Thickness of a film with (110) faces as a control parameter for the minimum direct gap of Na2S (antifluorite)

For Na2S (antifluorite), we look for the thickness of a film with (110) faces that gives a minimum direct gap of 2.460 eV, accepting a deviation of 0.001 eV. The runs are done with FLEUR at the PBEsol level. Before these calculations, all structures were relaxed with LDA. Keep in mind that calculations are possible at 6.8, 11.3, 15.8 and 20.3 Å and at no other settings.

We begin with 11.3 Å, which yields 2.443 eV. The result lies below the target. Since one run gives no direction, we probe at 20.3 Å and get 2.460 eV. The target is reached within the tolerance after two runs, and the search is complete.